For SiO2 (rutile), runs with PBE in Quantum ESPRESSO 7.5 search for the biaxial strain in the (001) plane that brings the minimum direct gap to 5.181 eV, within 0.040 eV. Runs are possible only at -2.4, -1.2, 0, +1.2 and +2.4 %.

With 0 % as the starting point, the value is 5.074 eV. One point cannot show which way raises the value, so a second run is made at -2.4 %: 5.462 eV.

Drawing a straight line through the last two points puts the target near -0.7 %, so -1.2 % comes next and gives 5.261 eV. Outcome: no setting qualifies. The target, 5.181 eV, sits between the results for the adjacent settings -1.2 % and 0 %, and both miss the tolerance. Best is -1.2 %, at 5.261 eV. A linear estimate places the target near -0.7 %.